Calculations with PBE (GPAW) were run on one candidate after the other to find which of 9 crystals of space group I4/mmm that contain oxygen has an effective electron mass of 0.311 mₑ, with a tolerance of 0.030 mₑ. For reference, the table below lists the band gap of all candidates, taken from earlier calculations.

```
candidate	band gap (eV)
RbAgO	1.43
Sc2SO2	1.74
Sr4P2O	1.25
Ba4Zr2Hf2S11O	0.62
KAgO	1.50
NaAgO	1.27
Ba2SrHf4SnO12	3.41
CsAgO	1.46
Ta2O5	1.66
```

For crystals of space group I4/mmm that contain oxygen, earlier results indicate that the effective electron mass is mostly larger where the band gap is larger. This relation was used to choose candidates.

1. For Ba4Zr2Hf2S11O, the first candidate, the result is 0.254 mₑ.
2. Since the value is below the target, the next choice is NaAgO, whose band gap is larger at 1.27 eV. The result is 0.540 mₑ.
3. Too high. A crystal with a smaller band gap is chosen, Sr4P2O (1.25 eV), and gives 0.299 mₑ.

Hence this crystal is the one being looked for, and no further candidates need to be examined.